### InP (wurtzite): minimum direct gap against strain along [0001] under uniaxial stress

Task: find the strain along [0001] under uniaxial stress at which the minimum direct gap of InP (wurtzite) reaches 1.228 eV, within 0.010 eV. Calculations with r2SCAN+D4 in the unnamed plane-wave code. Runs are available only at -1, 0, +1 and +2 %.

At 0 %: 1.157 eV.

Low by more than the tolerance. Second point at -1 %: 1.232 eV.

This is within the tolerance around the target of 1.228 eV, so the search ends here after two runs.

Interpolation between the bracketing runs gives about -0.95 % for 1.228 eV.